## Cd3Hg3Se2S4 (Cm): finding the right strain along [100] under uniaxial stress for a target transverse strain

So for Cd3Hg3Se2S4 (Cm), we're looking for the strain along [100] under uniaxial stress where the transverse strain comes out at 0.5 %, within 0.1 %. The runs are PBEsol, done in Quantum ESPRESSO. The choices are -1.6, -0.8, +0.8 and +1.6 %. Those are the only settings we can run.

At +1.6 %, the result is -0.6 %. That's our starting point. So far the value is too low. We know that a crystal that is stretched in one direction usually shrinks across it. So the next setting is -0.8 %. It gives 0.3 %. The straight line through the last two results reaches the target near -1.33 %. So next is -1.6 %, the closest we have. That gives 0.6 %. That is close enough to 0.5 %. The search is done after three runs.